The question: which of 9 crystals of space group Cm has a band gap of 0.604 eV, within 0.100 eV? The band gap is calculated with PBEsol in the unnamed code, for one candidate at a time. The known values of mean atomic mass for the candidates are as follows.

<table>
<tr><th>candidate</th><th>mean atomic mass (u)</th></tr>
<tr><td>Al5GaP6</td><td>32.5</td></tr>
<tr><td>InCo2Cu</td><td>74.1</td></tr>
<tr><td>Al5In3P8</td><td>45.4</td></tr>
<tr><td>MgCoSn2O4</td><td>48.1</td></tr>
<tr><td>Si2Ge3C7</td><td>29.8</td></tr>
<tr><td>Ge2SnPbAs2P2</td><td>85.4</td></tr>
<tr><td>Al4SbN3</td><td>34.0</td></tr>
<tr><td>ScAl2GaO6</td><td>26.5</td></tr>
<tr><td>Mg2ZrTi3O10</td><td>27.7</td></tr>
</table>

Earlier work on crystals of space group Cm helps here. In those crystals, the band gap mostly falls as the mean atomic mass rises. So we pick candidates accordingly.

1. First up is Al4SbN3, with a result of 0.000 eV.
2. That is too low. So we pick a crystal with a lower mean atomic mass: ScAl2GaO6, whose mean atomic mass is 26.5 u. It gives 3.827 eV.
3. The last two results, joined by a straight line, point to a mean atomic mass of roughly 32.8 u. Next: Al5GaP6 (32.5 u), result 1.452 eV.

No match, then. The mean atomic mass of the wanted crystal ought to lie between 32.5 u and 34.0 u. That follows from the results and from the rule that guided the search. Yet none of the remaining candidates has a mean atomic mass in that range. The best result was for Al4SbN3: 0.000 eV.